**The minimum direct gap of crystals that contain silver: a screening**

Calculations with LDA in FLEUR, one candidate at a time, should find which of 15 crystals that contain silver has a minimum direct gap of 2.2 eV within 0.1 eV. r2SCAN provides the relaxed crystal structures that these calculations start from.

Each candidate comes with a known mean atomic mass, as listed below:

| candidate | structure | mean atomic mass (u) |
|---|---|---|
| Cs2AgSbCl6 | Fm-3m | 70.8 |
| Na2YAgBr6 | Fm-3m | 72.2 |
| Ba2AgSb | Heusler | 126.1 |
| AlAgSe2 | P3m1 | 73.2 |
| AgBr | rock salt | 93.9 |
| AlAgO2 | P3m1 | 41.7 |
| SrAg2Te2 | P-3m1 | 111.7 |
| AlAgO2 | R-3m | 41.7 |
| Al2CuAgO4 | P-6m2 | 36.2 |
| Ag2S | Cmcm | 82.6 |
| Cs2AgSbI6 | Fm-3m | 125.7 |
| AlAgSe2 | P6_3/mmc | 73.2 |
| Rb3Ag3As2 | R-3m | 91.2 |
| K2YAgBr6 | Fm-3m | 75.4 |
| LaAgO2 | R-3m | 69.7 |

Earlier results for crystals that contain silver guide the search. In these crystals, the minimum direct gap is mostly smaller when the mean atomic mass is higher.

A first calculation for LaAgO2 yields 3.0 eV.

A higher mean atomic mass should bring the value down, so we try Rb3Ag3As2 (91.2 u) and find 1.3 eV.

The last two points, on a straight line, place the target near a mean atomic mass of 79.8 u. We choose Ag2S, whose mean atomic mass of 82.6 u comes closest, and obtain 1.0 eV.

With Ag2S, the result departs from the target despite the rule of thumb, so the mean atomic mass alone does not settle it. A lower mean atomic mass should raise the value, so we try Cs2AgSbCl6 (70.8 u) and find 2.2 eV.

This value meets the target of 2.2 eV, so the search has found its crystal.